The question here is what biaxial strain in the (001) plane brings the volume per atom of Pd (fcc) to 15.331 Å³, to within 0.010 Å³. Calculations with MACE-MPA-0 in MACE answer it. The settings we could run are -3, -2, -1 and 0 %. Nothing in between was computed.

Starting at -1 % gives 15.433 Å³. Stretching a crystal usually gives it more volume. Given that the value is too high, -2 % is the sensible next setting, and it gives 15.336 Å³. That meets the target of 15.331 Å³ within the tolerance. The search is finished.